The pressure at which the volume per atom of VPb2Se2ClO8 (P2_1) reaches 14.77 Å³, within 0.07 Å³, is sought by calculations with r2SCAN in VASP. Runs are restricted to 0, 2, 4 and 6 GPa.

The initial calculation is performed at 0 GPa and yields 15.80 Å³. The value obtained so far is too high. Since pressure lowers the volume per atom, 2 GPa was run next, and 15.19 Å³ was obtained. By linear estimate, the target should be reached at about 3.4 GPa. The next run is therefore made at 4 GPa, which gives 14.75 Å³. This lies within the tolerance of the target, and the search is stopped here.